Finding the pressure at which SrTiO3 (cubic perovskite) reaches a given band gap

At which pressure does SrTiO3 (cubic perovskite) have a band gap of 3.40 eV, within 0.01 eV? The calculations below, done with G0W0@PBE in ABINIT, answer this. The structures used here were relaxed beforehand with PBEsol. The available settings for runs are 0, 2, 4 and 6 GPa, and no others.

I started at 0 GPa, which gives 3.31 eV. With the first run at the limit of the range giving a value that was too low, every remaining setting lies on one side of it. Next in line was 4 GPa, which gave 3.37 eV. From a straight line through the last two points, the target falls at about 6.0 GPa. At 6 GPa, the nearest setting, the result is 3.40 eV. That is within the tolerance of the target, so the search ends here.